Calculations with r2SCAN in GPAW are used, one candidate at a time, to find which of 13 films with (010) faces has an electron affinity of 3.846 eV to within 0.100 eV.

The table below lists the band gap of each candidate, taken from earlier calculations.

```
candidate        crystal structure    film  band gap (eV)
ZnCd2Te2Se(010)               Imm2   4.4 Å            1.9
AlIn2Sb3(010)                 Imm2  20.3 Å            1.0
OsP2(010)                     Pnnm  17.7 Å            0.8
CaCd2C3N6(010)                C2/m   5.3 Å            2.7
AlBN2(010)                      Cm   4.0 Å            1.5
CdSb(010)                     Pbca   4.1 Å            1.1
RbK2Cl3(010)                  Immm  12.7 Å            5.6
Al5SbAs3P(010)                  Cm   8.1 Å            1.5
Cd5HgS6(010)                    Cm  12.6 Å            1.6
Ge2SnN4(010)                P2_1/m   6.4 Å            0.9
MgPbS2(010)                   Pmmn  14.2 Å            1.6
TaVO5(010)                  P2_1/m   9.3 Å            1.5
BiSI(010)                     Pnma   8.3 Å            2.4
```

Among films with (010) faces, a larger band gap has mostly gone with a smaller electron affinity in earlier results, and the choice of candidates follows this.

First, Al5SbAs3P(010) is calculated, giving an electron affinity of 4.100 eV.

Too high a result points to a larger band gap, and Cd5HgS6(010), at 1.6 eV, is calculated next, yielding 4.485 eV.

Contrary to expectation, the value for Cd5HgS6(010) moves away from the target. Clearly band gap is not the only factor, and the search continues. To bring the value down, the next candidate is BiSI(010), whose band gap is larger at 2.4 eV. The result is 3.891 eV.

Here the tolerance is met, and this crystal is the one that was looked for.